**Share of S replaced by Se as a route to a target mean nearest-neighbour distance in MgHgS2 (P-4m2)**

At what share of S replaced by Se does the mean nearest-neighbour distance of MgHgS2 (P-4m2) reach 2.470 Å within 0.006 Å? Runs with PET-OMat-S+D3(BJ) in UPET 0.3.1 settle this. Calculations are available only at 0, 25, 75 and 100 %, so the answer must be chosen from these settings.

A first calculation at 25 % yields 2.485 Å.

The value is too high so far, and the direction of change is not yet known, so 100 % is tried next. The result is 2.591 Å.

The last step went the wrong way, so the next run is on the other side, at 0 %. It gives 2.469 Å.

The result is within the tolerance, which ends the search after three runs.

Interpolating between the calculated settings, 2.470 Å itself corresponds to roughly 1.6 %.

The table below lists all runs described above, in the order in which they were performed.

```
share replaced (%)  mean nearest-neighbour distance (Å)
25                                                2.485
100                                               2.591
0                                                 2.469
```